The task is to locate the biaxial strain in the (001) plane for which the density of Pb4TeSeS2 (P2/m) equals 7.582 g/cm³, with a tolerance of 0.006 g/cm³. All runs use optB88-vdW in SIESTA. Because the runs were restricted to -1.5, -1, -0.5 and 0 %, intermediate settings are not considered here.

The first run, at −0.5 %, gives 7.622 g/cm³. It is known that stretching a crystal usually lowers its density. With the current value too high, the search therefore continues at 0 %, where the result is 7.585 g/cm³. Since the target of 7.582 g/cm³ is met within the tolerance, the search stops here.